Determination of the strain along [0001] under uniaxial stress required for a target uniaxial stress in Y2ScAlO6 (R-3)

The strain along [0001] under uniaxial stress at which the uniaxial stress of Y2ScAlO6 (R-3) reaches 3.5 GPa, within 0.3 GPa, was determined from SevenNet-l3i5 calculations performed with SevenNet. The search is limited to the values -1.6, -0.8, +0.8 and +1.6 %, at which calculations can be performed.

At +0.8 %, a value of 1.7 GPa was obtained. The value obtained so far was too low. Since more stretching needs more tensile stress, the search moved to +1.6 %, which gave 3.3 GPa. The deviation from the target of 3.5 GPa is smaller than the tolerance, and the search was stopped at this point.